Let us find, among 14 films with (0001) faces, one whose electron affinity is 4.779 eV within 0.200 eV. We calculate the candidates one by one with HSE06@PBE in GPAW. The structures used here were relaxed beforehand with r2SCAN. Earlier calculations give the band gap for each candidate, as listed here.

| candidate | crystal structure | film | band gap (eV) |
|---|---|---|---|
| BeF2(0001) | P3_121 | 8.7 Å | 9.44 |
| LuOF(0001) | R-3m | 18.6 Å | 6.19 |
| SnO2(0001) | P3_221 | 8.4 Å | 3.47 |
| Na3Sb(0001) | P6_3/mmc | 14.3 Å | 1.08 |
| LaCl3(0001) | P6_3/m | 6.6 Å | 6.45 |
| Si2Ge2Br(0001) | – | 13 Å, H-capped, Br at the surface | 1.07 |
| La2O3(0001) | P-3m1 | 18.1 Å | 5.62 |
| Si2Ge2F(0001) | – | 13 Å, H-capped, F at the surface | 1.15 |
| SiO2(0001) | P3_221 | 12.7 Å | 5.80 |
| Si3As3N(0001) | P6_3/m | 3.8 Å | 2.87 |
| Si2Ge2H(0001) | – | 13 Å, H-capped, H at the surface | 1.29 |
| In2O3(0001) | R-3c | 7.3 Å | 2.96 |
| MgSiO3(0001) | R-3 | 4.6 Å | 4.67 |
| LaOF(0001) | R-3m | 6.7 Å | 5.80 |

For films with (0001) faces, earlier results show the band gap and the electron affinity mostly moving in opposite directions, so a larger band gap suggests a smaller electron affinity. That guides our choice.

First up is BeF2(0001), with a result of 2.104 eV. Being below the target, the result points to a smaller band gap. For La2O3(0001) (band gap 5.62 eV), the calculation gave 0.966 eV. This time the rule of thumb failed: La2O3(0001) took us further from the target. The band gap alone does not decide the outcome. Since the result is too low, Si2Ge2Br(0001) comes next. Its band gap of 1.07 eV is smaller. The calculation gives 4.642 eV. That meets the target: Si2Ge2Br(0001) gives 4.642 eV, close enough to 4.779 eV. The search took three runs.